Among 10 crystals that contain selenium, we search for one with an effective electron mass of 0.415 mₑ within 0.010 mₑ. Candidates are computed one by one using r2SCAN+D3(BJ) in VASP 6.6.1.

For each candidate, the minimum direct gap from earlier calculations is shown below.

| candidate | minimum direct gap (eV) |
|---|---|
| Bi6Te3Se4S2 (Cm) | 1.18 |
| Sn3SeS5 (P3m1) | 1.66 |
| BeCd5Se3S3 (P3m1) | 1.26 |
| BiSbSe3 (R3m) | 0.38 |
| ZrHf2Se3S3 (P3m1) | 1.35 |
| Ga8Te2Se3S3 (Cm) | 1.30 |
| Mg3HgSe2S2 (Cmm2) | 1.99 |
| WMoSe4 (Pmma) | 1.34 |
| TaGaSe2S2 (Pm) | 0.41 |
| GaInSe2 (P-6m2) | 1.01 |

The choice of candidates relies on a trend from earlier results for crystals that contain selenium: a larger minimum direct gap mostly goes with a larger effective electron mass.

Starting with TaGaSe2S2 yields 0.290 mₑ.

Since the value is too low, GaInSe2 is tried next, having a larger minimum direct gap of 1.01 eV. It yields 0.130 mₑ.

With GaInSe2, the rule of thumb based on minimum direct gap fails, and the result moves away from the target. The search continues. A larger minimum direct gap is needed, and Sn3SeS5 (1.66 eV) is calculated next, returning 0.422 mₑ.

This crystal is the one sought, and the search ends after three runs.